**Screening crystals that contain bismuth for a target effective electron mass**

The task is to find, among 13 crystals that contain bismuth, one with an effective electron mass of 0.51 mₑ to within 0.04 mₑ. I run PBE in VASP 6.6.1 for one candidate after another. The band gap of each candidate is known from earlier calculations and is listed below.

| candidate | band gap (eV) |
|---|---|
| TaCd2BiO6 (R-3) | 1.996 |
| InCu2BiO4 (P2/m) | 1.332 |
| RbAgBi2O4 (C2) | 2.051 |
| Cs2BiSbO4 (C2) | 2.268 |
| Na2VBiO6 (R3) | 0.593 |
| K2AgBi (Cmcm) | 0.697 |
| NaTi2BiO6 (C2/m) | 2.807 |
| Bi2AsPO8 (C2) | 3.385 |
| Sr6BiAsN2 (Fm-3m) | 0.365 |
| ScBiO3 (P3m1) | 1.302 |
| ScAlGaBiO6 (R3) | 3.067 |
| AgBiI4 (Imma) | 0.987 |
| YAl2BiO6 (I-42m) | 2.697 |

Earlier results for crystals that contain bismuth show that those with a larger band gap mostly have a larger effective electron mass. I use this to choose the next candidate.

For ScBiO3, the first candidate, the effective electron mass comes out as 0.32 mₑ.

Too low, so I move to a larger band gap and pick TaCd2BiO6 (1.996 eV). The result is 0.44 mₑ.

Linear estimate from the last two runs: a band gap of about 2.401 eV. Of those left, Cs2BiSbO4 (2.268 eV) is nearest and gives 0.91 mₑ.

A linear estimate from the last two results gives a band gap of roughly 2.037 eV. The closest remaining candidate is RbAgBi2O4 (2.051 eV), which yields 0.75 mₑ.

After four runs, I stopped the search at this point. The results so far and the rule guiding the search place the wanted crystal at a band gap between 1.996 eV and 2.051 eV, yet none of the candidates I have not tried falls in that interval. The closest result was that of TaCd2BiO6, at 0.44 mₑ.